The task was to find which of 14 films that contain silicon had a maximum atomic spin moment of 1.73 μB, within 0.30 μB. The maximum atomic spin moment was calculated with PBEsol in VASP for one candidate at a time. From earlier calculations, the mean nearest-neighbour distance of every candidate was already known. These values are listed below.

```
candidate         crystal structure                     film  mean nearest-neighbour distance (Å)
Mn2NiSi(100)                  I-4m2                    3.6 Å                                2.344
Co2Si(001)                     Pnma                    7.0 Å                                2.290
Hf3V2Ni5Si5(110)                  –   10 Å, V at the surface                                2.359
CoNiSi2(110)                   Pmm2                    4.3 Å                                2.287
MnSiSb2(11-20)                 P3m1                    8.1 Å                                2.540
CrFeSi2(001)                   P2_1                   13.5 Å                                2.280
PrMnCoSi2(100)                I-4m2                    4.0 Å                                2.360
Ni3Mo2Si4(111)                    –   9 Å, Mo at the surface                                2.312
GdNiSi(100)                  P4/nmm                    8.0 Å                                2.445
EuPd2Si2(100)                I4/mmm                    4.2 Å                                2.500
ZrCoNiSi2(100)                I-4m2                    7.4 Å                                2.309
Ti4CuSi3(100)                     –  13 Å, Cu at the surface                                2.432
Fe2NiSi(110)                  F-43m                    3.9 Å                                2.364
CoRh2Si2(0001)                    –  10 Å, Co at the surface                                2.354
```

For films that contain silicon, earlier results had shown that a larger mean nearest-neighbour distance mostly went with a larger maximum atomic spin moment. The next candidate was chosen with this in mind. The first candidate was Mn2NiSi(100), with a calculated maximum atomic spin moment of 3.65 μB. To bring the value down, a candidate with a smaller mean nearest-neighbour distance was needed. The choice was CrFeSi2(001), at 2.280 Å, and its result was 1.72 μB. Since this was close enough to 1.73 μB, this crystal was the one looked for and the search ended after two runs.